# Screening crystals that contain gallium for a target band gap

Search among 10 crystals that contain gallium for a band gap of 0.79 eV, within 0.04 eV. Method: PBE+D3 in VASP, one candidate per run. All crystal structures come from a prior relaxation with PBE+D3(BJ). Candidates, with mean atomic mass as already known:

| candidate | structure | mean atomic mass (u) |
|---|---|---|
| GaInS2 | P-6m2 | 62.2 |
| Ga2Ag2TeSe3 | P3m1 | 90.0 |
| GaInS2 | R3m | 62.2 |
| GaAgSeS | P3m1 | 72.2 |
| GaInSeS | P3m1 | 73.9 |
| GaIn3S4 | Pm | 67.8 |
| GaIn3SeS3 | Pm | 73.7 |
| Na2Ga2TeSe3 | P3m1 | 68.7 |
| Ga2TeSe | P-3m1 | 86.5 |
| GaIn3Se4 | Pm | 91.3 |

Among crystals that contain gallium, a higher mean atomic mass mostly goes with a smaller band gap, according to earlier results. The search uses this. Na2Ga2TeSe3 is calculated first: 0.00 eV. The value is too low. GaInS2 (P-6m2), with a lower mean atomic mass of 62.2 u, comes next and gives 1.04 eV. Above target. GaIn3S4, whose mean atomic mass is higher at 67.8 u, gives 0.82 eV. This crystal matches the target of 0.79 eV. The search ends after three runs.